### The Young's modulus of crystals of space group C2/m: a search for a set value

Here we have 12 crystals of space group C2/m. We want one whose Young's modulus is 189 GPa, give or take 10 GPa. The runs use PET-OMAD-S in UPET 0.3.1, one candidate at a time. We already have the volume per atom for all candidates from earlier calculations. They are listed below.

\begin{tabular}{lr}
\hline
candidate & volume per atom (Å³) \\
\hline
Ti4NbN5 & 9.5 \\
NaLi2Y3S6 & 20.5 \\
HfTi2V3N6 & 9.2 \\
YAg2PS4 & 18.5 \\
Ti2W3 & 15.6 \\
Ba3Ge7Pb2 & 26.4 \\
Y6GaInN8 & 13.4 \\
Sc5AlN6 & 10.7 \\
MgAu2SnSe4 & 23.1 \\
Y2Sc5N7 & 12.1 \\
Sr3Hf3Al16 & 20.1 \\
Ge5Sn2S7 & 20.5 \\
\hline
\end{tabular}

We choose the next candidate with a rule from earlier results. For crystals of space group C2/m, the Young's modulus is mostly lower when the volume per atom is larger.

The search begins with NaLi2Y3S6, which gives 72 GPa. The value is below the target. Next comes Ti2W3, whose volume per atom is smaller at 15.6 Å³. The result is 164 GPa. The straight line through the last two results reaches the target at a volume per atom of about 14.3 Å³, and Y6GaInN8 (13.4 Å³) is closest among those left. It gives 196 GPa. It is within the tolerance, so the search ends with this crystal.